## Finding a match for a specified maximum zone-centre phonon frequency without LO shift among crystals of the WC type

We searched among 10 crystals of the WC type for one with a maximum zone-centre phonon frequency without LO shift of 324 cm⁻¹, within 10 cm⁻¹, calculating the maximum zone-centre phonon frequency without LO shift with HSE06 in the unnamed code for one candidate at a time.

Earlier calculations provide the mean nearest-neighbour distance for each candidate, and these values are collected in the following table.

```
candidate  mean nearest-neighbour distance (Å)
MoP                                      2.436
ZrSe                                     2.732
TiSe                                     2.578
NbN                                      2.217
TaC                                      2.261
HfSe                                     2.712
CuAg                                     2.766
VSe                                      2.478
TiC                                      2.200
NbC                                      2.260
```

Since earlier results for crystals of the WC type show that a lower maximum zone-centre phonon frequency without LO shift is mostly found where the mean nearest-neighbour distance is larger, the search was directed accordingly.

1. The initial calculation, for CuAg, gives 184 cm⁻¹.
2. This is below the target, so we turned to a crystal with a smaller mean nearest-neighbour distance, namely TiSe (2.578 Å), which gives 301 cm⁻¹.
3. A straight line through the last two results puts the target at a mean nearest-neighbour distance of about 2.541 Å. Of the candidates left, VSe comes nearest, with 2.478 Å. It gives 324 cm⁻¹.

Its value matches the target of 324 cm⁻¹ within the tolerance, so this is the crystal that was sought.